Finding the pressure that sets the lattice parameter b of TiSi (Cmmm)

Question: at which pressure does the lattice parameter b of TiSi (Cmmm) reach 4.006 Å, within 0.006 Å? We answer this with LDA calculations in CP2K. Runs can be done at 0, 2.5, 5 and 7.5 GPa and nowhere else. Any answer has to come from one of these settings.

We start at 5 GPa. The result is 4.019 Å. The search stands at a value that is too high. It is known that pressure usually shortens the lattice parameters. Following that, the next setting is 7.5 GPa. It gives 3.987 Å. No setting reaches the target of 4.006 Å. The results for 5 GPa and 7.5 GPa lie on either side of it. Neither is within the tolerance. The closest is 5 GPa, with 4.019 Å. A straight line between the two results reaches the target at about 6.0 GPa.